## Finding the share of Cl replaced by I that gives Cr2Br3Cl3 (single layer) a target mean nearest-neighbour distance

A mean nearest-neighbour distance of 2.6030 Å, within 0.0100 Å, is targeted for Cr2Br3Cl3 (single layer) by varying the share of Cl replaced by I. All runs were made in GPAW with r2SCAN. The available settings are limited to 0, 33.3, 66.7 and 100 %.

The first run, at 0 %, gives 2.4171 Å. 66.7 % was taken next, giving 2.5163 Å. This follows because the first run, made at an extreme setting, was too low, so only settings on one side were left. The last step went the right way but not far enough, so 100 % is tried next. It gives 2.6094 Å. With this, the tolerance is satisfied and the search was stopped.